### Biaxial strain in the (100) plane needed to reach a target in-plane stress in Mg2ZnO3 (I4/mmm)

For Mg2ZnO3 (I4/mmm), the question is which biaxial strain in the (100) plane gives an in-plane stress of -1.943 GPa, within 0.400 GPa. Calculations with rigid-ion Morse, run in LAMMPS 22 Jul 2025, are used to answer it. Calculations are available only at the following settings: -1, -0.5, +0.5 and +1 %.

We begin at +0.5 %, where the calculation gives 1.719 GPa.

Because more stretching needs more tensile stress, a result that is too high tells us which side to search on. The next run uses -1 % and gives -3.687 GPa.

A straight line through the last two runs reaches the target at about -0.52 %. The nearest available setting is -0.5 %, which gives -1.823 GPa.

This meets the target within the tolerance, and the search stops after three runs.